The question is simple: for which biaxial strain in the (100) plane does the volume per atom of VCoO4 (Cmmm) come to 9.31 Å³, within a margin of 0.03 Å³? Calculations with PET-MAD-S 1.6 in UPET supply the answer. The choice is limited, as the calculations can be carried out only at -2, -1, 0, +1 and +2 %.

The opening run is made at 0 % and returns 9.02 Å³.

At this point the value is too low. It is well established that stretching a crystal usually gives it more volume, so +2 % is the sensible next step. It gives 9.33 Å³.

Close enough to the target of 9.31 Å³, that result ends the search.